The task is to find the thickness of a hydrogen-capped film with (110) faces that brings the minimum direct gap of Sn (diamond) to 1.677 eV. A deviation of up to 0.070 eV is accepted. We use r2SCAN+rVV10 in VASP 6.6.1. The crystal structures had been relaxed with PBE before these calculations. Only the settings 4.7, 7, 9.4 and 11.7 Å are available for runs.

A first run at 7 Å gives 1.004 eV. This lies below the target. To learn which way to go, a second run follows at 11.7 Å. It yields 0.375 eV. The last step went the wrong way. Going to 4.7 Å instead gives 1.705 eV. This is within the tolerance, and the search ends.

The following table gives every run, in the order of calculation.

```
thickness (Å)  minimum direct gap (eV)
7                                1.004
11.7                             0.375
4.7                              1.705
```